Searching among crystals that contain magnesium for a given effective electron mass

Using LDA in CP2K, we calculate the effective electron mass of 14 crystals that contain magnesium one at a time until one reaches 0.345 mₑ, within 0.020 mₑ. From earlier calculations, the band gap of each candidate is already known, and the values are listed below.

| candidate | structure | band gap (eV) |
|---|---|---|
| Mg4Cd3O7 | Imm2 | 1.10 |
| Mg5Te4S | R3m | 1.61 |
| MgZn2CdSe3S | Cm | 1.19 |
| MgMn3Se4 | P-4m2 | 1.33 |
| MgZn3Se4 | R3m | 1.32 |
| MgZn2SnO4 | Cm | 0.91 |
| MgMnTeSe | Pmm2 | 1.53 |
| Mg5Te2Se2S | Imm2 | 1.83 |
| MgCuAgSiSe4 | I-4 | 0.59 |
| MgHgTeSe | Pmm2 | 0.36 |
| MgGeO3 | R-3 | 4.12 |
| Mg2Zn2CdTe5 | I-4m2 | 1.36 |
| Mg4OF6 | P4_2/nmc | 5.16 |
| MgScGaO4 | Imma | 3.35 |

Earlier results for crystals that contain magnesium show that those with a larger band gap mostly have a larger effective electron mass, and we use this to guide the choice of the next candidate. Beginning with Mg2Zn2CdTe5, we find an effective electron mass of 0.107 mₑ. As this falls short, the next choice is Mg5Te2Se2S, whose band gap of 1.83 eV is larger, and its result is 0.179 mₑ. A straight line through the last two results puts the target at a band gap of about 2.91 eV. Of the candidates left, MgScGaO4 comes nearest with 3.35 eV, and it gives 0.341 mₑ. That is the answer: MgScGaO4, with a value of 0.341 mₑ, meets the target of 0.345 mₑ, found after three runs.